The biaxial strain in the (001) plane at which SiSe2 (Ibam) reaches a target minimum optical phonon frequency

The minimum optical phonon frequency of SiSe2 (Ibam) is to be brought to 56.23 cm⁻¹, within 0.60 cm⁻¹, by adjusting the biaxial strain in the (001) plane. Each setting is calculated with r2SCAN+D3(BJ) using GPAW. Calculations are available only at the following settings: -1.5, -0.75, 0, +0.75 and +1.5 %.

The first setting tried is 0 %, and the value there is 53.05 cm⁻¹. That falls short of the target, but one point alone does not indicate which way to go. A second run at +1.5 % gives 47.66 cm⁻¹. On a straight line through the two latest runs, the target falls at about −0.88 %. At −0.75 %, the nearest setting, the value is 56.08 cm⁻¹. This value is acceptable, being within the tolerance, and the search concludes with three runs in all.